Searching crystals of two elements for a target volume per atom

Which of 11 crystals of two elements has a volume per atom of 18.23 Å³, within 0.50 Å³? The volume per atom is calculated with LAK in VASP, one candidate at a time.

The following table gives the known mean atomic mass of every candidate.

| candidate | mean atomic mass (u) |
|---|---|
| SiC (R-3m) | 20.05 |
| NbGe2 (P6_222) | 79.39 |
| V2O5 (Pmmn) | 25.98 |
| Al3Cu (C2/m) | 36.12 |
| TiC (rock salt) | 29.94 |
| PtSb (P6_3/mmc) | 158.42 |
| TaAl3 (I4/mmm) | 65.47 |
| Sn3N4 (Fd-3m) | 58.88 |
| MoN (WC type) | 54.98 |
| Li3In2 (R-3m) | 50.09 |
| Si3Ge5 (R3m) | 55.93 |

Within crystals of two elements, the volume per atom has mostly been larger where the mean atomic mass is higher, according to earlier results. This rule, limited to crystals of two elements, steers the choice of candidates.

1. For MoN, the first candidate, the calculated volume per atom is 10.39 Å³.
2. The result falls short, and the next choice is NbGe2, whose mean atomic mass of 79.39 u is higher. It yields 16.78 Å³.
3. That is too low, so the next candidate has a higher mean atomic mass: PtSb, with 158.42 u. It gives 25.89 Å³.

After three runs, the search ends without a match. The results so far and the rule that guided the search place the wanted crystal at a mean atomic mass between 79.39 u and 158.42 u, yet none of the untried candidates falls in that range. The closest result was that of NbGe2, at 16.78 Å³.